We search among 10 point defects in crystals that contain molybdenum for one with a change in volume per atom of 2.72 % within 0.10 %, computing one candidate at a time with PBE+D3(BJ) in VASP.

For each candidate, the distance to the site's neighbours is known from earlier calculations. The table lists these values.

```
candidate,crystal structure,defect,mean distance to neighbours (Å)
TiMoTe2S2,P-6m2,"P-doped, cell of 24 atoms",2.38
TiMo3Te8,Pm,6.25% Bi,2.89
Mo4TeSe3S4,P3m1,"Bi-doped, cell of 36 atoms",2.92
TaMo3Se3S5,Pm,20% Cl,2.49
Mo3SeS5,Cm,20% Cl,2.54
WMoTeS3,P3m1,16.7% Bi,2.94
NbMoSe4,P-6m2,"Te-doped, cell of 24 atoms",2.77
WMoTeSe3,P3m1,25% In,2.71
TaMoSe4,P-6m2,"V-doped, −0.75% biaxial strain in the (0001) plane, cell of 24 atoms",2.49
WMoSe2S2,R3m,"Br-doped, cell of 24 atoms",2.62
```

For point defects in crystals that contain molybdenum, earlier results link a larger distance to the site's neighbours with a larger change in volume per atom in most cases. The next choice relies on this.

Candidate one is WMoTeS3 with 16.7% Bi, which yields 4.56 %.

The result lies above the target. We move to a smaller distance to the site's neighbours and choose WMoTeSe3 with 25% In (2.71 Å), which yields 2.69 %.

With its value inside the tolerance around the target of 2.72 %, this crystal completes the search after two runs.